# Picking out one of the crystals that contain silicon by its minimum direct gap

Here we have 15 crystals that contain silicon, and we want the one whose minimum direct gap is 5.09 eV, within 0.20 eV. We'll compute minimum direct gap candidate by candidate with mBJ in VASP 6.6.1. All structures had already been relaxed with PBEsol before these calculations.

Here's the mean atomic mass of each candidate, which we already know:

```
candidate	mean atomic mass (u)
Ti3SiO8 (P2/m)	25.0
SiGe2SnO8 (Immm)	35.0
Si4GeC5 (I-4)	24.5
SiSnS4 (I-4)	45.8
Si3N4 (P6_3/m)	20.0
SiSn3O8 (P2)	42.7
TiSiO4 (Pmmm)	23.3
SiO2 (P4_12_12)	20.0
SiGeSnPbO8 (P2)	46.2
SiSn (Imm2)	73.4
Si3Ge2SnN8 (C2)	32.9
CdSiO3 (C2/m)	37.7
HfSi2GeO8 (Pm)	36.3
Si2GeN4 (Pm)	26.4
Y2Si2O7 (C2/m)	31.5
```

So to pick the next candidate, we lean on what earlier results show for crystals that contain silicon: those with a higher mean atomic mass mostly have a smaller minimum direct gap. Starting with HfSi2GeO8, the result is 3.69 eV. This is too low. A crystal with a lower mean atomic mass is next. This is Si2GeN4, with a mean atomic mass of 26.4 u. It gives 5.08 eV. This one meets the target of 5.09 eV within the tolerance, which makes it the crystal we were after.